# Finding the biaxial strain in its plane at which GeSe (single layer) reaches a given effective hole mass

Which biaxial strain in its plane gives GeSe (single layer) an effective hole mass of 0.44 mₑ, to within 0.01 mₑ? Calculations with r2SCAN in VASP are used to find out. These calculations start from structures relaxed with PBE. Consider only 0, +1.5, +3 and +6 %, since runs at any other setting are not possible here.

The run at +1.5 % returns 0.24 mₑ. The first value lies below the target. A second run at +3 % is needed to find the direction, and it yields 0.34 mₑ.

The last step went the right way but not far enough. The next run is at +6 %, further on, and gives 0.44 mₑ. Since this agrees with the target 0.44 mₑ within the tolerance, the search stops here.